**Selection of crystals of three elements by minimum direct gap**

The search seeks, among 14 crystals of three elements, one with a minimum direct gap of 3.8 eV to within 0.1 eV, calculating each candidate in turn with MGGAC in VASP 6.6.1. All structures are those obtained by prior relaxation with r2SCAN. The mean atomic mass of each candidate is already known:

```
candidate                 mean atomic mass (u)
In5As4P (Imm2)                            90.5
In3AsP2 (Imm2)                            80.2
Al5InSb6 (P3m1)                           81.7
KNbO3 (R3m)                               36.0
BeCd2Se3 (P3m1)                           78.5
Cd5Se4S (R3m)                             91.0
YCuS2 (P-4m2)                             54.1
Ge3Se4O2 (P1)                             62.9
KTaO3 (cubic perovskite)                  53.6
GaAl3N4 (P3m1)                            25.8
PtSnO4 (P2/m)                             63.0
MgCd2Se3 (P3m1)                           81.0
SrCuAs (P6_3/mmc)                         75.4
ZnSnN2 (R-3m)                             53.0
```

Candidates are selected according to a trend among crystals of three elements: earlier results show that a higher mean atomic mass mostly goes with a smaller minimum direct gap. PtSnO4 is taken first and gives 0.9 eV. To raise the result, GaAl3N4, with a lower mean atomic mass of 25.8 u, is calculated next: 4.3 eV. From the last two results, a linear estimate gives a mean atomic mass of about 31.3 u. The closest candidate left is KNbO3 (36.0 u), which gives 3.8 eV. This meets the target of 3.8 eV within the tolerance, so the crystal is the one looked for.